The question was at which pressure the lattice parameter a of Sn3Se4S2 (R3) would come to 6.5253 Å, with a tolerance of 0.0020 Å. Calculations with PBE+D3(BJ) in VASP were used to answer it. Only the settings 0, 0.5, 1, 1.5 and 2 GPa were accessible to the calculations.

At 0.5 GPa, the first calculation gave 6.5380 Å. So far the value had been too high. It is established that pressure usually shortens the lattice parameters, so 1.5 GPa was chosen for the next run, and it gave 6.5143 Å.

The last two runs, joined by a straight line, pointed to about 1.04 GPa. The next run was therefore made at 1 GPa, the nearest available setting, and gave 6.5259 Å. That result was close enough to 6.5253 Å, so the search stopped after three runs.